From 9 crystals that contain iron, a crystal is to be identified whose transverse speed of sound is 2.48 km/s, within 0.04 km/s. The transverse speed of sound is obtained one candidate at a time from PET-OMat-S calculations in UPET. Earlier calculations give the following values of mean nearest-neighbour distance for the candidates.

| candidate | mean nearest-neighbour distance (Å) |
|---|---|
| FeCo2Pd (Pmmm) | 2.49 |
| Al2Fe (I4/mmm) | 2.48 |
| Fe4Pt (I4/mmm) | 2.51 |
| TaFePb2O6 (P4/mmm) | 2.14 |
| Fe2Ni4PdPt (Pmm2) | 2.54 |
| FeNiCu5Pt (Amm2) | 2.55 |
| MnFe2Ni5Pt2 (P4mm) | 2.53 |
| MnFePd6 (Fm-3m) | 2.76 |
| Fe2TeSe3 (Pm) | 2.40 |

The choice is guided by earlier results for crystals that contain iron: where the mean nearest-neighbour distance is larger, the transverse speed of sound mostly takes a smaller value. The search begins with TaFePb2O6. Its transverse speed of sound is calculated to be 2.89 km/s. To lower the result, the search moves to a larger mean nearest-neighbour distance: Fe2TeSe3, with 2.40 Å, gives 3.30 km/s. The rule of thumb fails for Fe2TeSe3, whose result moved away from the target. The mean nearest-neighbour distance is thus not decisive on its own, and further candidates are calculated. As the value exceeds the target, the next candidate should have a larger mean nearest-neighbour distance. This is FeNiCu5Pt, at 2.55 Å, which gives 2.30 km/s. A straight line through the last two results puts the target at a mean nearest-neighbour distance of about 2.52 Å. Of the crystals left, MnFe2Ni5Pt2 comes nearest, with 2.53 Å. It gives 2.50 km/s. This crystal is therefore the one sought, and the search ends.